**Locating the share of Ag replaced by Pt at which Ag2Au (C2/c) attains a prescribed lattice parameter c**

Calculations with r2SCAN in VASP 6.6.1 are used to determine the share of Ag replaced by Pt at which Ag2Au (C2/c) attains a lattice parameter c of 5.034 Å, to within 0.009 Å. The search is confined to the settings 0, 25, 50, 75 and 100 %, since these are the only ones at which a run can be made.

We begin at 75 %, where the calculation gives 4.866 Å. This is too low, and since a single run does not show which way to go, a second run is made at 25 %. It gives 5.018 Å. The direction was right but the step too small, so the next run is made further on, at 0 %, and gives 5.040 Å. The value is within the tolerance, so the search stops at this point.